### Looking through crystals that contain indium for a set effective electron mass

Among 11 crystals that contain indium, we look for an effective electron mass of 0.30 mₑ, within 0.03 mₑ. Calculations with PBEsol in VASP 6.6.1 handle one candidate at a time. Each candidate's minimum direct gap is already known from past calculations. The table gathers them in one place.

```
candidate    structure  minimum direct gap (eV)
CaInAsO         P6_3mc                     0.75
GaIn3P4          P-43m                     0.77
Sc3InN4         P2_1/m                     0.85
YGa4InN6          P3m1                     0.76
InAsS4             I-4                     2.10
Al3InN4             Pm                     2.07
LaV2InO8         I-4m2                     2.37
InB2N3            P3m1                     0.47
Al4InN5            R3m                     1.32
Al3In3As4P2         Cm                     0.88
LiInSn2O6           R3                     2.05
```

Earlier results for crystals that contain indium show a pattern. Those with a larger minimum direct gap mostly have a larger effective electron mass. That helps steer the search.

The search opens with CaInAsO. Its effective electron mass is 0.12 mₑ. This is below the target. A candidate with a larger minimum direct gap should help, and Al3In3As4P2 has one, at 0.88 eV. Its result is 0.07 mₑ. The guide misleads here. The result for Al3In3As4P2 moved away from the target, showing that the minimum direct gap is not everything. We keep going. Since the value is too low, the next candidate should have a larger minimum direct gap. We chose Al4InN5, with 1.32 eV, and found 0.28 mₑ. That result is close enough to the target of 0.30 mₑ. The search ends with this crystal.